### A search over strain along the line at right angles to a shortest lattice vector under uniaxial stress for a target band gap in GaSe (single layer)

For GaSe (single layer), we look for the strain along the line at right angles to a shortest lattice vector under uniaxial stress that gives a band gap of 1.915 eV, accepting a deviation of 0.030 eV. The runs are done with GPAW at the PBE+SOC level. The calculations used structures that had first been relaxed with PBE. For this question, only the settings -3, -1.5, 0, +1.5 and +3 % are open to us in the runs.

We begin with −3 %, which yields 2.020 eV. The first run used a setting at one end of the available range, and its result came out too high. Only settings on one side are left to try, so the next run uses 0 %. It gives 1.795 eV.

From a linear estimate through the two most recent runs, the target should lie at about −1.6 %. The next run is at −1.5 %, the nearest available setting, and gives 1.914 eV. With this, the target of 1.915 eV is met within the tolerance, and the search stops.